Which of 10 crystals of space group Pm-3m that contain nitrogen has a volume per atom of 35.4 Å³, within 0.4 Å³? We calculate the volume per atom with PBE in the unnamed plane-wave code, one candidate at a time.

The table lists the mean atomic mass of each candidate, which we already know.

| candidate | mean atomic mass (u) |
|---|---|
| Cs4N3 | 81.95 |
| B3N2 | 12.09 |
| AlCu3N4 | 34.21 |
| Mn3GeN | 50.29 |
| Zn3AsN | 57.01 |
| Hf3N4 | 84.50 |
| NbAl3N4 | 28.73 |
| Ga3InN | 67.60 |
| Ca3ZrN3 | 36.21 |
| HfAl3N | 54.69 |

Among crystals of space group Pm-3m that contain nitrogen, a higher mean atomic mass mostly goes with a larger volume per atom, according to earlier results. This guides our next pick.

1. First we calculate B3N2, which gives a volume per atom of 7.5 Å³.
2. That is too low, so we turn to a crystal with a higher mean atomic mass: Cs4N3, with 81.95 u. It gives 35.2 Å³.

With this crystal the search is complete after two runs, since it is the one we are looking for.